Among 10 crystals of space group P3m1, one with a c-axis product of resistivity and mean free path of 9.57 ×10⁻¹⁶ Ω m² to within 2.00 ×10⁻¹⁶ Ω m² is sought. Each candidate in turn is calculated with r2SCAN in the unnamed code. The Fermi velocity of every candidate is known from previous calculations and is collected in the following table.

| candidate | mean Fermi velocity (×10⁵ m/s) |
|---|---|
| TiVCN | 3.37 |
| TiCu | 2.08 |
| CuAuPd2 | 4.58 |
| TiRuCN | 3.28 |
| TaVN | 4.72 |
| TaVGe | 3.29 |
| WMoGe | 2.99 |
| VMoSiC | 2.62 |
| TaMoN | 5.80 |
| VWMoC | 2.70 |

Previous results for crystals of space group P3m1 show Fermi velocity and c-axis product of resistivity and mean free path mostly moving in opposite directions, those with a higher Fermi velocity having a smaller c-axis product of resistivity and mean free path. This guides the selection.

1. The first candidate is VWMoC, whose c-axis product of resistivity and mean free path comes out as 62.28 ×10⁻¹⁶ Ω m².
2. To bring the value down, a crystal with a higher Fermi velocity is needed. TaVN, with 4.72 ×10⁵ m/s, gives 8.97 ×10⁻¹⁶ Ω m².

This crystal is therefore the one sought, and the search ends.